At which pressure does the lattice parameter c of ScInN2 (P4/mmm) reach 4.5766 Å, within 0.0020 Å? Calculations with r2SCAN+rVV10 in VASP answer this. Calculations can be done at 0, 1.5, 3 and 4.5 GPa and at no other setting.

A first calculation at 0 GPa yields 4.6119 Å.

It is known that pressure usually shortens the lattice parameters. With the current value too high, the search continues at 3 GPa, which yields 4.5883 Å.

A linear estimate from the last two runs puts the target at about 4.5 GPa. The nearest available setting, 4.5 GPa, gives 4.5772 Å.

This is within the tolerance, and the search ends.